Here is how I searched 12 crystals with the cubic perovskite structure for an effective electron mass of 0.305 mₑ, to within 0.009 mₑ. Each candidate was calculated separately with PBE in FLEUR MaX-R8.1. For each candidate, the minimum direct gap is known from calculations done before:

```
candidate  minimum direct gap (eV)
BaZrO3                        3.40
RbPbCl3                       2.19
SnSiO3                        2.18
LiCdF3                        1.86
SrZrO3                        3.63
RbNbO3                        1.96
TaAgO3                        2.27
RbCdCl3                       2.31
KCdF3                         4.53
PbZrO3                        2.44
CsCdF3                        4.18
RbCdF3                        4.42
```

Among crystals with the cubic perovskite structure, a larger minimum direct gap has mostly gone with a larger effective electron mass in earlier results. I let that steer which candidate to try. I started with LiCdF3, whose effective electron mass came out at 0.285 mₑ. Too low. Next I took SnSiO3, whose minimum direct gap is larger (2.18 eV), and got 0.303 mₑ. So this is the crystal I was looking for, and I stopped after two runs.